For KScHf2O6 (Amm2), the question is which pressure brings the density to 6.6 g/cm³, within 0.1 g/cm³. This is answered by calculations with r2SCAN in VASP 6.6.1. Runs are limited to 0, 5, 10 and 15 GPa, and no intermediate settings are available.

The first run, at 15 GPa, gives 7.1 g/cm³. So far the value is too high. It is known that pressure raises the density. The search therefore moves to 5 GPa, which gives 6.8 g/cm³. Drawing a straight line through the two most recent points gives about -1.7 GPa for the target. The closest setting we can use is 0 GPa, and it yields 6.5 g/cm³. This lies within the tolerance, and the search is complete after three runs in total.